Finding a crystal with a target formation energy among crystals of space group Fdd2

Suppose we need a crystal with a formation energy of -0.851 eV/atom, within 0.040 eV/atom, and we have 15 crystals of space group Fdd2 to choose from. The formation energy is calculated with PET-MAD-S 1.6 in UPET 0.3.1, one candidate at a time.

The volume per atom of each candidate is already known from earlier calculations, and the table below lists it.

```
candidate  volume per atom (Å³)
CaSbBr                     31.7
LiPb                       23.6
BaSbBr                     39.6
TiP2S6                     26.1
In2TeS                     29.4
NaLiH4N2                    9.3
SrSbBr                     35.4
ZrSiGe                     17.5
NaBiS2                     23.9
ZrP2S6                     28.0
HfSiGe                     16.8
MoSiGe                     14.1
HfP2S6                     27.5
ZrHfN2                     11.8
TiSiGe                     14.8
```

For crystals of space group Fdd2, earlier results suggest that a larger volume per atom usually goes together with a lower formation energy. This gives us a useful hint about which candidate to try next.

A first calculation for MoSiGe gives -0.224 eV/atom. This is too high, so we next try a crystal with a larger volume per atom: HfP2S6, whose volume per atom is 27.5 Å³. It gives -0.839 eV/atom. Since this result falls within the tolerance, we have found the crystal that matches -0.851 eV/atom, after two runs.